Which of 8 films with (11-20) faces has an electron affinity of 4.214 eV, within a tolerance of 0.040 eV? To answer this, the electron affinity is computed for each candidate in turn with PBE in VASP 6.6.1.

The band gaps of the candidates are known from previous calculations and are given below.

```
candidate	crystal structure	film	band gap (eV)
AlIn4As3P2(11-20)	R3m	4.2 Å	1.77
ZnCd2SeS2(11-20)	P3m1	8.3 Å	1.65
Cd4SeS3(11-20)	P3m1	4.2 Å	2.29
GaAuAsP(11-20)	R3m	5.8 Å	0.29
Al2AsP(11-20)	R3m	9.9 Å	0.90
AlGaPN(11-20)	R3m	7.0 Å	0.69
ZnBeO2(11-20)	P3m1	4.5 Å	2.62
In4P3N(11-20)	R3m	10.2 Å	0.52
```

In films with (11-20) faces, a larger band gap has usually been associated with a smaller electron affinity. This observation, limited to films with (11-20) faces, guides the order in which candidates are examined.

The search begins with Cd4SeS3(11-20), for which the calculation gives 3.790 eV. Because this value is below the target, the next calculation concerns ZnCd2SeS2(11-20), whose band gap is smaller, at 1.65 eV. It returns 4.229 eV. This crystal thus satisfies the condition of the search, which ends here.